## Adjustment of pressure to reach a set lattice parameter c for Ge13Pb3 (P3m1)

Calculations with PBE in the unnamed plane-wave code were used to find at which pressure the lattice parameter c of Ge13Pb3 (P3m1) came to 27.951 Å, within 0.030 Å. Calculations could be carried out only at 0, 1, 2 and 4 GPa.

The search began at 0 GPa, where the calculation gave 28.186 Å.

1 GPa was tried next and gave 28.007 Å. It had been chosen because the value was too high and because pressure usually shortens the lattice parameters.

The change was in the right direction but too small. A run further along, at 4 GPa, gave 27.573 Å.

With the target between the values found at 1 GPa and 4 GPa, a run at 2 GPa, within that range, followed and gave 27.848 Å.

Neither 1 GPa nor 2 GPa gave a result within the tolerance, although the two settings were neighbours and their results enclosed the target of 27.951 Å. Of the two, 1 GPa was closer, with 28.007 Å. The target would have been reached at about 1.4 GPa on a straight line between them.